The question here is at which share of Lu replaced by Y the transverse speed of sound of LuNiSb (half-Heusler) reaches 2.67 km/s, within 0.02 km/s. We answer it with PET-OMAD-S calculations in UPET. The list of possible settings is short: 0, 25, 50, 75 and 100 %. Nothing outside that list can be run.

First we try 0 %. The result is 2.34 km/s. Starting at the edge of the available settings gave a value below what we want. Nothing lies past that edge, so the search can only continue inward, with 50 %. That run gives 2.54 km/s.

The linear estimate from the last two runs is about 82 %. We take 75 %, the nearest setting we have, which gives 2.66 km/s. This result is close enough to the target of 2.67 km/s, which ends the search.